Selecting from films that contain tin by target band gap

Target: a band gap of 0.77 eV, within 0.10 eV, among 15 films that contain tin. Each candidate is calculated in turn using PBEsol in Quantum ESPRESSO. Below is the mean nearest-neighbour distance of each candidate, taken from earlier calculations.

```
candidate        crystal structure                     film  mean nearest-neighbour distance (Å)
SnSO(001)                    P2_13                    8.6 Å                               2.1399
Li2SnO3(100)                Cmc2_1                   10.1 Å                               1.9125
Sc2SnSe2O3(001)                  –  10 Å, Se at the surface                               2.1096
ZnSnP2(110)                  I-42d                    7.9 Å                               2.3748
SrSnP(110)                  P4/nmm                    9.2 Å                               2.6313
Ca2SnO4(100)                  Pbam                    8.6 Å                               2.1254
SnO2(001)                   rutile                    9.6 Å                               2.0080
PdSn(001)                     Pnma                   12.6 Å                               2.6569
HfSnO4(010)                 P2_1/c                    9.6 Å                               2.0115
SnSiO4(110)                 C222_1                    5.1 Å                               1.7050
CdNiSn2(10-10)               P-3m1                   11.0 Å                               2.6006
LiAg2Sn(110)               Heusler                    6.9 Å                               2.7466
SnBi(0001)                       –   8 Å, Sn at the surface                               2.9594
Li2SnN2(10-11)               P-3m1                   10.0 Å                               1.9959
Sn4PbSe5(110)               I4/mmm                    9.0 Å                               2.9071
```

For films that contain tin, earlier data link a larger mean nearest-neighbour distance to a smaller band gap in most cases, and this steers the selection.

1. Starting with HfSnO4(010), the calculated band gap is 2.44 eV.
2. Too high, so the search moves to a larger mean nearest-neighbour distance and takes PdSn(001), with 2.6569 Å. The result is 0.00 eV.
3. The straight line through the two latest results meets the target at a mean nearest-neighbour distance near 2.4532 Å. The next candidate, ZnSnP2(110) (2.3748 Å), returns 0.63 eV.
4. Too low, so the search moves to a smaller mean nearest-neighbour distance and takes SnSO(001), with 2.1399 Å. The result is 0.68 eV.

The search ends with this crystal, which meets the target after four runs.